## Selection among crystals that contain tungsten by Debye temperature

The task is to find which of 8 crystals that contain tungsten has a Debye temperature of 453.98 K, within 10.00 K. The Debye temperature is calculated for one candidate at a time with PET-MAD-S 1.6 in UPET 0.3.1. Values of mean nearest-neighbour distance for the candidates, as obtained in earlier calculations, are collected below.

| candidate | structure | mean nearest-neighbour distance (Å) |
|---|---|---|
| NbW3 | Cmmm | 2.74 |
| Hf2TiWO8 | C2/m | 2.00 |
| VWC2 | Pmm2 | 2.15 |
| TiGa6W | C2/m | 2.64 |
| WGe2 | I4/mmm | 2.67 |
| TiWC2 | Pmm2 | 2.18 |
| NbWO4 | Cmmm | 1.99 |
| Ta3WC4 | R-3m | 2.21 |

Among crystals that contain tungsten, a larger mean nearest-neighbour distance has in earlier results mostly gone with a lower Debye temperature, and the choice is made accordingly.

For the first candidate, NbWO4, the Debye temperature comes out as 532.03 K.

As the result lies above the target, TiWC2 is chosen next for its larger mean nearest-neighbour distance of 2.18 Å. It yields 620.48 K.

For TiWC2, the result departs from the target instead of approaching it. This indicates that the mean nearest-neighbour distance does not account for everything. The search continues nonetheless. Since the value exceeds the target, the search moves to a larger mean nearest-neighbour distance and takes WGe2 (2.67 Å). Its result is 448.73 K.

With this result the target of 453.98 K is met within the tolerance, and the search among the crystals ends here.